We calculate the band gap of 12 crystals of space group Cc one by one with PBE0@PBE in GPAW until one lands within 0.100 eV of 3.454 eV. These calculations use structures previously relaxed with r2SCAN. The mean atomic mass is known beforehand for each candidate:

```
candidate  mean atomic mass (u)
SiGeO4                     27.5
AgHgAsTe3                 127.7
AlGaS3                     38.6
GaInS3                     56.1
AgHgAsS3                   79.9
GaAl3N4                    25.8
HfSnO4                     60.2
AlAuSeS                    83.7
AlAgSeS                    61.5
GaAl3As4                   56.3
Al2Se3                     58.2
AlInS3                     47.6
```

For crystals of space group Cc, earlier results link a higher mean atomic mass to a smaller band gap in most cases, and the search follows this trend.

Starting with GaAl3N4, we obtain 5.181 eV.

To bring the value down, we pick a crystal with a higher mean atomic mass, GaAl3As4 at 56.3 u. It gives 2.706 eV.

Fitting a straight line to the last two points gives a mean atomic mass of roughly 47.1 u. Of the remaining crystals, AlInS3 comes closest at 47.6 u. It yields 3.464 eV.

This crystal meets the target of 3.454 eV, so the search ends after three runs.